Of 13 crystals of space group P4/mmm that contain oxygen, we looked for one with a transverse speed of sound of 2.108 km/s to within 0.090 km/s, calculating the transverse speed of sound with PET-OMat-S in UPET for one candidate at a time.

Values of mean nearest-neighbour distance for all candidates were already available from earlier calculations:

```json
[
  {"candidate": "Ca2TiNiO6", "mean nearest-neighbour distance (Å)": 2.044},
  {"candidate": "K2ZrMoO6", "mean nearest-neighbour distance (Å)": 2.150},
  {"candidate": "Sr2TaFeO6", "mean nearest-neighbour distance (Å)": 2.126},
  {"candidate": "CdSnSeO2", "mean nearest-neighbour distance (Å)": 2.328},
  {"candidate": "LaCrSO2", "mean nearest-neighbour distance (Å)": 2.252},
  {"candidate": "Ca2TiCoO6", "mean nearest-neighbour distance (Å)": 2.042},
  {"candidate": "SrFe2PbO6", "mean nearest-neighbour distance (Å)": 2.118},
  {"candidate": "Sr2NbAlO6", "mean nearest-neighbour distance (Å)": 2.103},
  {"candidate": "CsYV2O6", "mean nearest-neighbour distance (Å)": 2.104},
  {"candidate": "K2HfMoO6", "mean nearest-neighbour distance (Å)": 2.142},
  {"candidate": "K2TiMoO6", "mean nearest-neighbour distance (Å)": 2.095},
  {"candidate": "K2NbSbO6", "mean nearest-neighbour distance (Å)": 2.185},
  {"candidate": "CdCuO2", "mean nearest-neighbour distance (Å)": 2.270}
]
```

The choice was guided by earlier results for crystals of space group P4/mmm that contain oxygen: a larger mean nearest-neighbour distance mostly went with a lower transverse speed of sound.

The transverse speed of sound of Ca2TiNiO6, the first candidate, was 4.525 km/s. Too high: the next choice was CdCuO2, whose mean nearest-neighbour distance was larger at 2.270 Å. The result was 2.067 km/s. This was the crystal the search had been looking for, found after two runs.